The aim of this part of the work was to locate the pressure for which the minimum direct gap of RbI (rock salt) equals 4.764 eV within a tolerance of 0.040 eV. The calculations were carried out with r2SCAN in VASP 6.6.1. Since runs are possible only at 0, 1.5, 3 and 4.5 GPa, the answer is restricted to these values.

The first calculation, at 0 GPa, gives 4.442 eV. With the first run at the edge of the range giving too low a value, the search could continue in one direction only, and the run at 1.5 GPa then gave 4.694 eV. Because the value moved towards the target but fell short, we went on to 4.5 GPa, where the calculation yields 5.047 eV. Since the target falls between the values obtained at 1.5 GPa and 4.5 GPa, we chose 3 GPa, which lies between them, and obtained 4.887 eV. The target of 4.764 eV falls between the results obtained at 1.5 GPa and 3 GPa, which are neighbours among the available settings. Neither result is within the tolerance, however, and the search therefore found no setting. The closest is 1.5 GPa, which gave 4.694 eV, while linear interpolation puts the crossing at about 2.0 GPa.